Using CP2K with PBE+D3, we go through 11 crystals that contain aluminium, one at a time, to find a band gap of 0.938 eV within 0.050 eV.

From earlier calculations we already know the mean nearest-neighbour distance of each candidate:

```
candidate            mean nearest-neighbour distance (Å)
Al2In4AsP5 (Pm)                                     2.46
AlGaH6 (Imma)                                       1.73
AlGa2InSe6 (Cm)                                     2.52
Al2Ga2Sb3P (Pm)                                     2.54
Al2In4Sb3As3 (Pmm2)                                 2.66
AlGa6As4P3 (R3m)                                    2.41
GaAlAs2 (P3m1)                                      2.47
Al2SbAs (P3m1)                                      2.53
Al3GaSb2As2 (Pm)                                    2.53
Al3InSb2As2 (Pmm2)                                  2.58
AlGa2P3 (P3m1)                                      2.37
```

Earlier results for crystals that contain aluminium show that those with a larger mean nearest-neighbour distance mostly have a smaller band gap. We use this to guide the choice.

For Al3GaSb2As2, the first candidate, we obtain 0.382 eV.

Since the result is below the target, we pick a crystal with a smaller mean nearest-neighbour distance, namely AlGa2P3 (2.37 Å). It gives 1.690 eV.

Linear estimate from the last two results: a mean nearest-neighbour distance of about 2.46 Å. The nearest remaining candidate is Al2In4AsP5, with 2.46 Å, and it gives 0.925 eV.

This crystal is the one we were looking for, and the search stops here.